This section asks one question. What biaxial strain in its plane gives ZrPtSe2S2 (single layer) a band gap of 0.640 eV, within 0.009 eV? Runs with PBEsol in GPAW settle it. A separate relaxation with PBE gave the crystal structures used here. The available settings are 0, +0.8, +1.6 and +3.2 %. No others can be used.

At 0 %, the first run yields 0.614 eV. The search started from an extreme setting. That run gave a value that was too low. All remaining settings therefore lie on one side. The next choice was +1.6 %, which gave 0.687 eV.

A straight line through the last two runs reaches the target at about +0.57 %. The nearest available setting is +0.8 %. It gives 0.661 eV. The search stops here with no match. The results for 0 % and +0.8 % enclose the target of 0.640 eV, but neither is close enough. Of the two, +0.8 % is closer, with 0.661 eV. A linear estimate puts the target at about +0.44 %.